For Nb2Mo2Se3S5 (single layer), the aim is a work function of 5.81 eV, within 0.01 eV. The biaxial strain in its plane is varied, and each setting is calculated with PBE in Quantum ESPRESSO 7.5. The accessible settings are limited to 0, +1, +2 and +3 %.

A first run at 0 % gives 5.74 eV. The opening run, at an outermost setting, returned a value below the target. All remaining candidates lie on one side of it. The search continues with +1 %, which gives 5.78 eV. Drawing a straight line through the two latest points places the target near +1.7 %. The run is made at +2 %, the nearest available setting, and gives 5.81 eV. With this value the target is reached within the tolerance. The search is complete.